Formation energy among crystals that contain molybdenum

The question addressed here is which of 11 crystals that contain molybdenum has a formation energy of -0.5338 eV/atom, within 0.0200 eV/atom. The formation energy is calculated for one candidate at a time with PBE+D3(BJ) in GPAW 26.7.0.

The volumes per atom of the candidates are known from previous calculations and are given below.

```
candidate   structure  volume per atom (Å³)
Mo2SeS3            Cm                17.866
Mo4Te2Se5S       P3m1                20.335
W3MoS8           Pmm2                17.368
VMoTe2Se2        P3m1                21.649
NbMoSe4            Cm                20.022
TaVWMoO11         R3m                14.937
TiWMo2S8         P3m1                17.499
Ta2WMoSe8        P3m1                20.543
NbMo3SeS7        P3m1                17.848
W2MoS6             Cm                17.295
NbMo3Se7S        P3m1                19.654
```

For crystals that contain molybdenum, the volume per atom and the formation energy have been found to rise together in most cases, which informs the selection of the next candidate. The first candidate is Mo2SeS3, and its formation energy comes out at -0.9344 eV/atom. The value lies below the target. The next candidate is therefore Ta2WMoSe8, with a larger volume per atom of 20.543 Å³, and its calculation yields -0.7043 eV/atom. Since the value falls short of the target, the search turns to a crystal with a larger volume per atom, namely VMoTe2Se2 (21.649 Å³). The result is -0.4763 eV/atom. Taken together with the guiding rule, the results place the volume per atom of the desired crystal between 20.543 Å³ and 21.649 Å³, in keeping with the target of -0.5338 eV/atom. No candidate yet to be examined has a volume per atom in this range, and the search therefore concluded without a result. Of the crystals computed, VMoTe2Se2 came closest, with -0.4763 eV/atom.